For GaAlP2 (P3m1), the biaxial strain in the (0001) plane is sought at which the volume per atom comes to 20.1 Å³, with a tolerance of 0.1 Å³. The runs are PET-MAD-S 1.6 calculations performed in UPET. Within the present scheme, calculations are possible exclusively at -2, -1, 0, +1 and +2 %.

The search begins at 0 %, where the value is 20.4 Å³.

The current value is too high. It is known that stretching a crystal usually gives it more volume. The search therefore moves to −1 %, which yields 20.1 Å³.

The target, 20.1 Å³, is thus reached within the tolerance after two runs.